## Steering HfO2 (P4_2/nmc) towards a target density through the biaxial strain in the (001) plane

At what biaxial strain in the (001) plane does the density of HfO2 (P4_2/nmc) reach 10.53 g/cm³, to within 0.02 g/cm³? Calculations with PET-OMat-S in UPET 0.3.1 answer the question. Any answer has to come from a short list, since runs are available at -1, 0, +1 and +2 % and nowhere in between.

We begin at 0 %, which yields 10.36 g/cm³. Because stretching a crystal usually lowers its density, a value that is too low points towards -1 %. Running that setting yields 10.52 g/cm³. The result is within the tolerance, so the search finishes after two runs.